Tuning the band gap of InP (zinc blende) through the pressure

Using LDA in Quantum ESPRESSO 7.5, we search for the pressure at which the band gap of InP (zinc blende) equals 0.924 eV to within 0.020 eV. Here the choice is limited: a run can be performed at 0, 1.5, 3 and 6 GPa, and at no other setting.

The search opens with a run at 0 GPa, which gives 0.562 eV.
A value that is too low at an end of the range tells us which way to go, since settings exist on one side only. The next step is 1.5 GPa, and this run gives 0.668 eV.
The straight line through the two most recent runs crosses the target at about 5.1 GPa. Taking the closest available setting, 6 GPa, we find 0.937 eV.
That falls within the tolerance, so no further runs are needed, and the search is complete after three runs.